What we set out to find was the pressure that brought the c-axis lattice thermal conductivity at 300 K of SiC (P3m1) to 396.1 W/(m K) within 4.0 W/(m K), using PBEsol calculations in VASP 6.6.1. Only the settings 0, 2.5, 5 and 7.5 GPa are admissible for the calculations.

We started at 0 GPa and got 337.9 W/(m K). That first run, at the outermost setting, gave a value that was too low. Nothing lay past it, so we went the other way to 2.5 GPa, and the result was 370.3 W/(m K).

Joining the last two results with a straight line pointed to about 4.5 GPa for the target. The run at 5 GPa, the nearest available setting, gave 394.2 W/(m K). So 5 GPa did it, with 394.2 W/(m K).